# Finding the strain along [001] under uniaxial stress that gives SiO2 (rutile) a chosen minimum optical phonon frequency

The goal is a minimum optical phonon frequency of 231 cm⁻¹ for SiO2 (rutile), with a tolerance of 1 cm⁻¹. We vary the strain along [001] under uniaxial stress and calculate each case with PBE in VASP. Not every setting can be computed. The runs are limited to -3, -1.5, 0, +1.5 and +3 %.

Our first run is at 0 %. It yields 223 cm⁻¹. This falls short of the target. A single run cannot tell us which way to move, so we add a run at -1.5 %. It gives 219 cm⁻¹. A linear estimate from the last two runs puts the target at about +3.0 %. The closest setting we can use is +3 %, and it gives 231 cm⁻¹. We are now within the tolerance, and the search is complete.